The density of AlGaSe3 (C2/m) as a function of biaxial strain in the (001) plane

At what biaxial strain in the (001) plane does the density of AlGaSe3 (C2/m) reach 4.724 g/cm³ within 0.010 g/cm³? Runs with PET-OMat-S in UPET settle this. Calculations are available only at -1, 0, +1 and +2 %, so the answer must be chosen from these settings.

Starting at +2 % gives 4.652 g/cm³. The value so far is too low. Since stretching a crystal usually lowers its density, the next run uses 0 %, which gives 4.806 g/cm³.

The last two points, joined by a straight line, meet the target at roughly +1.1 %. The closest available setting is +1 %, with a result of 4.728 g/cm³. The result is within the tolerance, which ends the search after three runs.